Which of the 13 crystals of two elements has a density of 12.9 g/cm³? A result within 0.4 g/cm³ is accepted, and the density is obtained for each candidate separately from PBE calculations in VASP.

Below, each candidate is listed together with its known mean atomic mass.

| candidate | mean atomic mass (u) |
|---|---|
| BiF2 (I4/mmm) | 82 |
| CdTe (WC type) | 120 |
| Sb3As (Cu3Au type) | 110 |
| B3As4 (P-43m) | 47 |
| Ti3Ta5 (Amm2) | 131 |
| SiSb2 (P4/nmm) | 91 |
| Si3N2 (R-3c) | 22 |
| B3N (P-4m2) | 12 |
| SbC (P4/mmm) | 67 |
| GdO4 (P-43m) | 44 |
| La3In (Cu3Au type) | 133 |
| TaTl (P6/mmm) | 193 |
| Li2Se3 (P-3m1) | 50 |

Earlier results for crystals of two elements show that those with a higher mean atomic mass mostly have a higher density. This is used to guide the choice of the next candidate.

A first calculation is made for Sb3As, giving 7.2 g/cm³. This is too low, so a crystal with a higher mean atomic mass is taken next: TaTl, whose mean atomic mass is 193 u. It gives 13.1 g/cm³. Since the target of 12.9 g/cm³ is met within the tolerance, this crystal is taken as the answer.